## Finding the biaxial strain in the (0001) plane at which Li2IrOsO6 (R-3) reaches a wanted volume per atom

This search targets a volume per atom of 10.04 Å³ (within 0.01 Å³) for Li2IrOsO6 (R-3), varying the biaxial strain in the (0001) plane. All runs use SevenNet-0 in SevenNet 0.13.0. Runs can be performed at -3, -2, -1 and 0 %, but not at any intermediate setting.

We start at 0 %, which gives 10.13 Å³. The value we have is too high, and stretching a crystal usually gives it more volume. This places the next run at -2 %, which returns 9.95 Å³. Fitting a straight line to the last two runs gives about -1.0 %. Running at -1 %, the nearest setting, yields 10.04 Å³. This lies within the tolerance, which completes the search.